The question is this. Which of 11 crystals of the CsCl type has a maximum instantaneous d-shell moment of 1.40 μB, within 0.05 μB? The maximum instantaneous d-shell moment is calculated for one candidate at a time, with PBEsol+DMFT in w2dynamics 1.1.5 on the bands of Quantum ESPRESSO 7.5. Before these calculations, all structures were relaxed with r2SCAN. The DMFT results are for the paramagnetic state at 600 K.

Each candidate's maximum lasting d-shell moment is available from earlier calculations. These values appear in the table that follows.

\begin{tabular}{lr}
\hline
candidate & max. lasting moment of a d shell (μB) \\
\hline
NbPt & 0.3 \\
CoSi & 0.3 \\
VCu & 1.2 \\
GaRh & 0.1 \\
CoCu & 1.2 \\
VPt & 1.7 \\
RuGe & 0.0 \\
ScCo & 0.2 \\
AlRh & 0.0 \\
NiGe & 0.0 \\
VRh & 1.2 \\
\hline
\end{tabular}

The choice is guided by a trend. For crystals of the CsCl type, those with a larger maximum lasting d-shell moment mostly show a larger maximum instantaneous d-shell moment. First, AlRh is calculated. Its maximum instantaneous d-shell moment is 1.12 μB. This is too low. The next candidate should have a larger maximum lasting d-shell moment. We take NbPt, with a maximum lasting d-shell moment of 0.3 μB. It gives 1.78 μB. Drawing a straight line through the last two points, we expect the target at a maximum lasting d-shell moment of roughly 0.1 μB. We take GaRh (0.1 μB), the nearest remaining. The result is 1.17 μB. A straight line through the two latest results suggests a maximum lasting d-shell moment of about 0.2 μB. Since ScCo lies nearest, at 0.2 μB, it is calculated next. The value is 1.40 μB. With this result the target is met. The search ends here.